Setting the volume per atom of CdPbTeS (P4/mmm) by variation of pressure

Task: find the pressure at which CdPbTeS (P4/mmm) has a volume per atom of 27.853 Å³ (tolerance 0.060 Å³). Calculations are run with PBE in GPAW 26.7.0. Runs are possible only at the following settings: 0, 0.5, 1 and 2 GPa.

Starting at 2 GPa, a value of 27.339 Å³ is found. Because pressure lowers the volume per atom, and the value obtained so far is too low, the search was moved to 0.5 GPa. This run gave 28.160 Å³. The last two runs, joined by a straight line, put the target near 1.06 GPa. At 1 GPa, the nearest available setting, 27.871 Å³ is obtained. The value is within the tolerance, and the search was stopped here, after three runs.